The target is a mean nearest-neighbour distance of 2.536 Å for CuPd (CsCl type), within 0.003 Å. The corresponding pressure is located by a sequence of r2SCAN calculations in GPAW 26.7.0. Calculations can be carried out only at 0, 3, 6 and 12 GPa.

The first run, at 0 GPa, gives 2.589 Å. The current value is too high. It is known that pressure usually brings the atoms closer together. The search therefore moves to 3 GPa, which yields 2.574 Å. A linear estimate from the last two runs gives about 10.6 GPa. Since 12 GPa is the nearest available setting, it is used next, yielding 2.538 Å. The result is within the tolerance, so the search is complete after three runs.